At which biaxial strain in the (11-20) plane does the strain normal to the plane of Al2AsP (P3m1) come to -0.682 %, within 0.200 %? Calculations with GFN1-xTB in tblite answer this. Runs are available only at the following settings: -2.4, -1.2, +1.2 and +2.4 %.

The search starts at -1.2 %, which gives 0.980 %. The current value is too high. Since a crystal that is stretched in a plane usually gets thinner across it, the next run uses +1.2 %. It gives -0.818 %. This satisfies the tolerance, so no further runs are needed. Total: two runs. Interpolated between runs, the value would be exactly -0.682 % at roughly +1.02 %.